### Finding the biaxial strain in the (0001) plane that gives Ga2O3 (R-3c) a chosen volume per atom

The biaxial strain in the (0001) plane is varied until the volume per atom of Ga2O3 (R-3c) comes to 9.85 Å³, within 0.04 Å³. The runs use PET-MAD-S 1.6 in UPET 0.3.1. Runs can only be done at -3, -1.5, 0, +1.5 and +3 %.

Starting at 0 %, the calculation gives 9.66 Å³. The current result is too low, and stretching a crystal usually gives it more volume. The search therefore continues with +1.5 %, which gives 9.85 Å³. This is within the tolerance. The search is complete.